We search 15 crystals of two elements for a maximum zone-centre phonon frequency without LO shift of 529 cm⁻¹, within 30 cm⁻¹. The calculations use GFN1-xTB in tblite 0.8.0. One candidate is done at a time. From earlier calculations, the mean nearest-neighbour distance is known for every candidate. It is listed below.

```
candidate	structure	mean nearest-neighbour distance (Å)
SnC11	P-6m2	1.6308
Si3C5	P-43m	1.7451
Ti2N	rutile	2.0125
Si3Sn5	P-43m	2.6390
SiGe11	Cm	2.4983
Ge5C3	P-43m	2.1270
SiC2	P3m1	1.7144
Ge3C	R3m	2.1747
TaW6	C2/m	2.7723
GaAs	Pa-3	2.4436
SiGe3	P-4m2	2.4800
Ge7Sn3	Imm2	2.4944
Si5Ge7	P3	2.4572
Ge5C3	Amm2	2.0292
WS3	ReO3 type	2.3344
```

For crystals of two elements, a larger mean nearest-neighbour distance mostly goes with a lower maximum zone-centre phonon frequency without LO shift. We use this to pick the next candidate.

First candidate: WS3, giving 425 cm⁻¹. Too low. Next comes a crystal with a smaller mean nearest-neighbour distance, Ge3C (2.1747 Å). Result: 509 cm⁻¹. The result is within the tolerance. The search ends with this crystal.